**A search among crystals that contain lanthanum for a prescribed band gap**

Among 9 crystals that contain lanthanum, one with a band gap within 0.100 eV of 4.333 eV is sought. Calculations are performed with WC in FLEUR MaX-R8.1 for a single candidate at a time. The calculations were performed on structures that had been relaxed with HSE06 beforehand. As a basis for the selection, the table lists the previously known mean atomic mass of each candidate.

```
candidate   structure  mean atomic mass (u)
LaAlO3           R-3c                  42.8
La2MgGeO6         R-3                  47.1
La2MgHfO6         R-3                  57.7
LaLuAl2O6      P4/mmm                  46.4
Ba2LaRuO6         R-3                  61.1
Ba2LaNbO6        C2/m                  60.2
La2MgSiO6         R-3                  42.6
LaGa2Ag3O6       C2/m                  58.2
La2MgTiO6         R-3                  44.6
```

For crystals that contain lanthanum, earlier results indicate that the band gap is mostly smaller where the mean atomic mass is higher. This trend is used to choose the next candidate.

The first candidate is Ba2LaNbO6, with a calculated band gap of 3.136 eV. As the result falls short of the target, the next candidate should have a lower mean atomic mass. La2MgHfO6, at 57.7 u, is chosen and yields 4.303 eV. This result matches the target within the tolerance, so the crystal is the one being looked for. The search required two runs.